### Search over thickness of a film with (11-20) faces for a set density of states near the Fermi level of Ti2O (CdI2 type)

Ti2O (CdI2 type): which thickness of a film with (11-20) faces gives a density of states near the Fermi level of 0.91 states/eV per atom, to within 0.01 states/eV per atom? Calculations with PBE in Quantum ESPRESSO should answer this. We are restricted to 4.5, 6, 7.4 and 8.9 Å. Any other setting cannot be run.

First run at 8.9 Å: 0.79 states/eV per atom. A value below the target at the end of the range leaves only one direction open. The run with 6 Å comes next and gives 1.05 states/eV per atom. With the target between the values at 6 Å and 8.9 Å, the next run is at 7.4 Å. That gives 0.91 states/eV per atom. Inside the tolerance, so search finished. Total: three runs.

For reference, the full list of runs, in the sequence they were done:

| thickness (Å) | DOS within 0.2 eV of the Fermi level (states/eV per atom) |
|---|---|
| 8.9 | 0.79 |
| 6 | 1.05 |
| 7.4 | 0.91 |